The aim was to identify, among 13 point defects in crystals that contain cadmium, a crystal whose defect formation energy equals 3.704 eV to within 0.200 eV. Calculations at the MACE-MPA-0+D3(BJ) level were run with MACE 0.3.16 for one candidate at a time.

Values of outward shift of the neighbours from earlier calculations are collected below for all candidates.

| candidate | crystal structure | defect | mean outward shift of neighbours (Å) |
|---|---|---|---|
| CdS | zinc blende | S vacancy, cell of 31 atoms | -0.37 |
| CdHgS2 | P3m1 | Hg vacancy (site 2 of 3), cell of 35 atoms | -0.26 |
| Be4CdSe4S | Imm2 | Se vacancy (3-fold site), cell of 29 atoms | 0.14 |
| HgCdTe2 | Cm | Cd vacancy (site 1 of 3), cell of 35 atoms | -0.29 |
| CdCu2SnS4 | I-42m | Cu vacancy, cell of 31 atoms | -0.09 |
| Zn3Cd3TeSe3S2 | P31m | Cd vacancy, cell of 35 atoms | -0.27 |
| ZnCdH4O4 | P2/m | H vacancy (site 2 of 2), cell of 29 atoms | -0.01 |
| ZnCd3S4 | P3m1 | Cd vacancy (site 2 of 3), cell of 31 atoms | -0.24 |
| MgZn2CdO4 | R3m | O vacancy (next to 1 Cd and 3 Mg), cell of 31 atoms | -0.09 |
| Mg6ZnCdO8 | P4/mmm | Mg vacancy (site 1 of 3), cell of 31 atoms | 0.14 |
| Cd3Hg3Se4S2 | P3m1 | Hg vacancy (site 2 of 3), cell of 35 atoms | -0.33 |
| Zn2CdO3 | P3m1 | O vacancy (next to 4 Zn), cell of 23 atoms | -0.14 |
| Zn2CdHgS4 | Cm | S vacancy (next to 3 Cd and 1 Zn), +1% biaxial strain in the (10-10) plane, cell of 31 atoms | -0.28 |

Earlier results for point defects in crystals that contain cadmium show that those with a larger outward shift of the neighbours mostly have a higher defect formation energy. This is used to guide the choice of candidates. The Hg vacancy in Cd3Hg3Se4S2 was calculated first, yielding a defect formation energy of 1.405 eV. The value falls short of the target. Accordingly, the Cu vacancy in CdCu2SnS4, whose outward shift of the neighbours is larger at -0.09 Å, was calculated next and yielded 0.602 eV. For the Cu vacancy in CdCu2SnS4, the deviation from the target increased, in contradiction to the rule of thumb. Factors other than the outward shift of the neighbours must contribute, and further candidates were considered. A result below the target was obtained, so the Se vacancy in Be4CdSe4S was selected, having a larger outward shift of the neighbours of 0.14 Å. The calculation gave 3.607 eV. This crystal meets the tolerance and is recorded as the result of the search, which required three runs.